We look for the share of Al replaced by Cu that brings the longitudinal speed of sound of Al (fcc) to 5.026 km/s, to within 0.100 km/s, calculating with r2SCAN in the unnamed plane-wave code. Only the settings 0, 25, 75 and 100 % were available for the calculations.

Starting with 25 %, we get 6.370 km/s. This is too high, but a single point does not show the direction, so we make a second run at 0 %. The result is 7.162 km/s. A linear estimate from the last two runs puts the target near 67 %, so we run at 75 %, the closest setting available, and get 5.441 km/s. Drawing a straight line through the last two results, we expect the target at about 93 %. The nearest setting we can use is 100 %. It gives 5.095 km/s. With this result inside the tolerance, we can stop the search.